# SrS (rock salt): the pressure required for a given phonon-limited electron mobility at 300 K

It was to be found at which pressure the phonon-limited electron mobility at 300 K of SrS (rock salt) comes to 84 cm²/(V s), within 2 cm²/(V s). For this, calculations were run with PBEsol in Quantum ESPRESSO. The mobility also draws on other calculations: HSE06 bands from VASP, and GGA electron–phonon couplings from Quantum ESPRESSO. The answer has to be looked for among 0, 2, 4, 6 and 8 GPa, since runs are possible at these settings only.

A value of 55 cm²/(V s) was obtained from the first run, at 0 GPa. Since the first run already used an extreme setting and its value came out too low, the search could only continue in one direction. The next run was made at 4 GPa, which gave 72 cm²/(V s).

A straight line through the last two runs reaches the target at about 6.8 GPa. The nearest available setting, 6 GPa, was run next and gave 83 cm²/(V s). The tolerance is met by this value, so the search was concluded.

All runs described above are listed below in the order in which they were made.

```
pressure (GPa)	electron mobility at 300 K (cm²/(V s))
0	55
4	72
6	83
```